Calculations with PBEsol, performed in VASP, are used to locate the biaxial strain in the (10-10) plane at which Ti3V2Si3 (P6_3/mcm) has a mean nearest-neighbour distance of 2.4747 Å, within 0.0020 Å. Calculations are available only at the following settings: -3, -2, -1 and 0 %.

The search begins at -2 %, where the result is 2.4883 Å. It is well established that stretching a crystal usually moves its atoms apart. As the current result was too high, the setting -3 % was the sensible next choice, and it returned 2.4751 Å. With this result inside the tolerance, the search is complete after two runs.